Adjusting the biaxial strain in the (111) plane until CeO (rock salt) has the required mean nearest-neighbour distance

Which biaxial strain in the (111) plane puts the mean nearest-neighbour distance of CeO (rock salt) at 2.4815 Å, within 0.0005 Å? Calculations with SevenNet-0 in SevenNet 0.13.0 settle it. Runs are only available at -1.5, -1, -0.5 and 0 %.

A first run at 0 % gives 2.4915 Å. Stretching a crystal usually moves its atoms apart. With the current value too high, that points to -0.5 %, and the run there gives 2.4880 Å. A linear estimate from the last two runs points to about -1.43 %, so I ran the nearest setting, -1.5 %: 2.4818 Å. This is within the tolerance, and the search is done.

For reference, here are all the runs in the order they were made.

| strain (%) | mean nearest-neighbour distance (Å) |
|---|---|
| 0 | 2.4915 |
| -0.5 | 2.4880 |
| -1.5 | 2.4818 |